The aim here is to find the strain along [100] under uniaxial stress at which TaNbP2 (Pmm2) has a density of 8.851 g/cm³, within 0.004 g/cm³, using PBEsol calculations in CP2K 2026.2. No intermediate settings are available, as runs are limited to -1, -0.5, 0, +0.5 and +1 %.

The search begins with a run at 0 %. The result is 8.890 g/cm³. Because stretching a crystal usually lowers its density and the current value is too high, the workflow selects +1 % as the next setting. It returns 8.849 g/cm³. This lies within the tolerance, so the search ends. An interpolation between the runs puts the exact target of 8.851 g/cm³ at roughly +0.951 %.